Which biaxial strain in the (0001) plane gives SnSeS (P6_3mc) the right band gap

So, for SnSeS (P6_3mc): which biaxial strain in the (0001) plane brings its band gap to 0.337 eV, to within 0.007 eV? We'll work it out with LDA, using FLEUR. The atomic positions and cells were relaxed with PBE+D3(BJ) first. We can only run it at -0.8, 0, +0.8 and +1.6 %, so those are the settings to pick from.

The first run, at 0 %, gives 0.392 eV. We're over the target. To see which way things go, we try +1.6 %, and that gives 0.272 eV. If you draw a straight line through the last two points, it reaches the target near +0.73 %. So we go to +0.8 %, the closest available, and get 0.334 eV. This result meets the target within the tolerance, and with three runs made, we're finished.